Take ZrNbN2 (P4/mmm). We change its biaxial strain in the (110) plane until the volume per atom is 11.50 Å³, within 0.03 Å³. The calculations are PBE, done in SIESTA. Nothing between the listed points is computed. The available settings are -3.6, -2.4, -1.2 and 0 %.

Start with −1.2 %. The value comes out at 11.31 Å³. The value came out too low. What we know is that stretching a crystal usually gives it more volume. So 0 % is the sensible next step. It gives 11.51 Å³. That is close enough to the target. The search took two runs.